This search looks for a crystal with a density of 3.24 g/cm³, within 0.09 g/cm³, among 16 crystals that contain phosphorus. Each candidate is calculated separately with PBE+D3(BJ) as implemented in SIESTA 5.4.2. The table below gives the known mean atomic mass of every candidate.

| candidate | structure | mean atomic mass (u) |
|---|---|---|
| Al6Sb3As2P | P31m | 59 |
| CaCd2P2 | P-3m1 | 65 |
| AlIn7P8 | P-42m | 67 |
| Al3InP4 | P-43m | 40 |
| GaIn3As2P2 | Pm | 78 |
| BP | zinc blende | 21 |
| GaIn4Sb3P2 | R3m | 96 |
| InP | zinc blende | 73 |
| GaP | zinc blende | 50 |
| In4SbAsP2 | P-42m | 90 |
| GaIn3P4 | R3m | 67 |
| In4As3P | R3m | 89 |
| AlIn2P3 | I-4m2 | 58 |
| GaAlP2 | P3m1 | 40 |
| Ga5As4P | R3m | 68 |
| Al3SbP2 | Imm2 | 44 |

Within crystals that contain phosphorus, earlier results associate a higher mean atomic mass mostly with a higher density, which guides the choice.

The first candidate is AlIn2P3, with a calculated density of 4.04 g/cm³. Since the value exceeds the target, the search moves to a lower mean atomic mass and takes Al3InP4 (40 u). Its result is 3.05 g/cm³. Joining the two latest results by a straight line gives a mean atomic mass of roughly 43 u for the target. Among those left, Al3SbP2, with 44 u, lies nearest. Its result is 3.18 g/cm³. With this result the target of 3.24 g/cm³ is met within the tolerance, and the search among the crystals ends here.